**Finding the biaxial strain in the (0001) plane that gives GaAgO2 (P6_3/mmc) a chosen density**

The question here is at which biaxial strain in the (0001) plane the density of GaAgO2 (P6_3/mmc) reaches 7.8 g/cm³, to within 0.1 g/cm³. We answer it with PET-MAD-S 1.6+D3(BJ) calculations in UPET. The set of possible runs is fixed: -3.6, -2.4, -1.2 and 0 %.

The first run, at 0 %, gives 7.3 g/cm³.
The value so far is too low. Since stretching a crystal usually lowers its density, the next run moves to −1.2 %, which gives 7.5 g/cm³.
The result moved towards the target without reaching it, so −2.4 %, further along, is next. It yields 7.6 g/cm³.
The last step went the right way but not far enough, so the next run is at −3.6 %, further on. It gives 7.8 g/cm³.
This meets the target of 7.8 g/cm³ within the tolerance, so no further runs are needed.